The question addressed here is at which strain along [001] under uniaxial stress the volume per atom of CoNiSiGe (Pmc2_1) reaches 12.318 Å³, within 0.004 Å³, and calculations with UPET 0.3.1 at the PET-MAD-S 1.6 level are used to answer it. Only the settings -3, -2, -1 and 0 % are accessible to the calculations, which restricts the comparison to these points.

The first run, at -1 %, gives 12.346 Å³. The result so far was too high, and since stretching a crystal usually gives it more volume, the next run used -3 %, which gave 12.290 Å³. A straight line through the last two runs reaches the target at about -2.0 %, and the nearest available setting, -2 %, gives 12.319 Å³. As this result falls within the tolerance around the target of 12.318 Å³, the search stopped at this point.

Each of the calculations discussed above is listed in the table that follows, in the order in which it was run.

| strain (%) | volume per atom (Å³) |
|---|---|
| -1 | 12.346 |
| -3 | 12.290 |
| -2 | 12.319 |